Which of the palladium-doped crystals that contain oxygen has the wanted change in volume per atom?

Which of 9 palladium-doped crystals that contain oxygen has a change in volume per atom of 1.17 %, within 0.07 %? We calculate the change in volume per atom with PBEsol in Quantum ESPRESSO, one candidate at a time. We already know the distance to the site's neighbours of each candidate from previous calculations. The values are as follows.

\begin{tabular}{lrrr}
\hline
candidate & crystal structure & defect & mean distance to neighbours (Å) \\
\hline
LiVO2 & P4/mmm & Pd-doped, cell of 32 atoms & 2.1548 \\
LiTaO3 & R3c & Pd-doped, cell of 40 atoms & 2.3223 \\
TiO2 & Pbcn & Pd-doped, cell of 24 atoms & 1.9949 \\
SrTiO3 & cubic perovskite & Pd-doped, cell of 40 atoms & 1.9705 \\
Li2TaNbO6 & R3 & Pd-doped, cell of 40 atoms & 2.3037 \\
MgO & rock salt & Pd-doped, cell of 54 atoms & 2.2118 \\
Ti2GaCuO6 & R3 & Pd-doped, cell of 40 atoms & 2.1798 \\
LiNbO3 & R3c & Pd-doped, cell of 40 atoms & 1.9866 \\
HfTiO4 & P2\_1/m & Pd-doped, cell of 24 atoms & 1.9584 \\
\hline
\end{tabular}

For palladium-doped crystals that contain oxygen, earlier results link a larger distance to the site's neighbours to a larger change in volume per atom in most cases. We let this steer the search. For Pd-doped Ti2GaCuO6, our first candidate, the change in volume per atom is 1.37 %. Since the value lies above the target, we move to a smaller distance to the site's neighbours and take Pd-doped LiVO2, at 2.1548 Å. It yields 3.90 %. The result for Pd-doped LiVO2 moves away from the target, against the rule of thumb, so the distance to the site's neighbours does not decide everything. We need a lower value, so we choose Pd-doped HfTiO4, with a smaller distance to the site's neighbours of 1.9584 Å. Its result is 1.13 %. So this is the crystal we want. The search takes three runs in total.